# A search of crystals that contain hafnium by formation energy

The question is which of 13 crystals that contain hafnium has a formation energy of −1.436 eV/atom, within 0.100 eV/atom. I calculated the formation energy for one candidate at a time, with LDA in Quantum ESPRESSO 7.5. This table lists the known mean atomic mass of every candidate.

```
candidate          mean atomic mass (u)
Hf2W2N5 (C2/m)                     88.3
ZrHf4N5 (I4/mmm)                   87.5
HfTiCO (P4/mmm)                    63.6
HfPbS3 (Pnma)                      96.4
HfTiV2O8 (Imm2)                    38.0
SrHfO3 (P4/mbm)                    62.8
Hf4Nb3 (Imm2)                     141.8
HfNbC (R3m)                        94.5
Hf3V2CN4 (R-3m)                    70.5
HfTaSi2 (Pmmm)                    103.9
HfTaC2 (R-3m)                      95.9
HfNbCN (P4/mmm)                    74.4
Hf3Ti2SiC6 (P31m)                  60.9
```

Earlier results tell us something about crystals that contain hafnium. When the mean atomic mass is higher, the formation energy is mostly higher too. I relied on that.

The first candidate is Hf3V2CN4. Its formation energy comes out as −1.650 eV/atom. The value is too low. Next came HfNbCN, with a higher mean atomic mass of 74.4 u. That gives −1.381 eV/atom. That matches the target of −1.436 eV/atom. The search ends with this crystal, after two runs.